The question is at which strain along [0001] under uniaxial stress the band gap of Ba3SrNb2O9 (P-3m1) reaches 3.053 eV, within 0.003 eV. I answered it with PBEsol calculations in Quantum ESPRESSO. The set of possible settings is fixed: -2, -1, 0, +1 and +2 %.

At 0 %, the first calculation gives 3.021 eV. The value is below the target. With a single point the direction is unknown, so I tried -1 % next, which gives 2.987 eV. A straight line through the last two runs reaches the target at about +0.9 %. The nearest available setting is +1 %, which gives 3.047 eV. The last step went the right way but not far enough, so the next run is at +2 %, further along. It gives 3.062 eV. No available setting hits 3.053 eV within the tolerance. The target falls between +1 % and +2 %, and of these +1 % comes closest with 3.047 eV. Linear interpolation between them puts the target at roughly +1.4 %.